For 14 films that contain nickel, the electron affinity is calculated successively with r2SCAN in the unnamed plane-wave code until one is found with a value of 5.7 eV, within 0.2 eV. The table below lists the mean nearest-neighbour distance of every candidate, taken from earlier calculations.

| candidate | crystal structure | film | mean nearest-neighbour distance (Å) |
|---|---|---|---|
| Y2ZnNiO6(11-20) | R-3 | 8.1 Å | 1.9405 |
| HfNiGe(110) | half-Heusler | 12.3 Å | 2.4642 |
| NiAsP(010) | Pca2_1 | 5.6 Å | 2.2159 |
| TiNiGe(110) | half-Heusler | 11.9 Å | 2.3845 |
| MnNiF6(11-20) | R-3 | 9.9 Å | 1.8093 |
| YNiBi(110) | half-Heusler | 13.5 Å | 2.7091 |
| Mg5Ni2O7(110) | – | 10 Å, Ni at the surface | 2.0375 |
| NiAsO4(110) | I4_1md | 13.2 Å | 1.8025 |
| NiWO4(010) | P2/c | 11.2 Å | 1.8406 |
| BaNiF6(11-20) | R-3m | 7.3 Å | 1.8951 |
| NiMoO4(110) | Cmcm | 4.7 Å | 1.8292 |
| MgNiO3(0001) | R-3 | 9.0 Å | 1.8773 |
| BaY2NiO5(100) | Immm | 5.6 Å | 2.1688 |
| LaNiBi(110) | half-Heusler | 11.7 Å | 2.6917 |

Among films that contain nickel, previous calculations indicate that a larger mean nearest-neighbour distance generally accompanies a smaller electron affinity. The search is directed accordingly.

1. For NiAsP(010), the first candidate, the electron affinity is found to be 4.7 eV.
2. The value lies below the target. The next candidate is therefore Mg5Ni2O7(110), with a smaller mean nearest-neighbour distance of 2.0375 Å, and its calculation yields 4.8 eV.
3. Since the value falls short of the target, the search turns to a crystal with a smaller mean nearest-neighbour distance, namely MgNiO3(0001) (1.8773 Å). The result is 6.3 eV.
4. Joining the last two results by a straight line indicates a mean nearest-neighbour distance of roughly 1.9414 Å for the target. The nearest remaining candidate is Y2ZnNiO6(11-20) (1.9405 Å), which gives 5.8 eV.

With 5.8 eV, Y2ZnNiO6(11-20) satisfies the target of 5.7 eV, after four runs.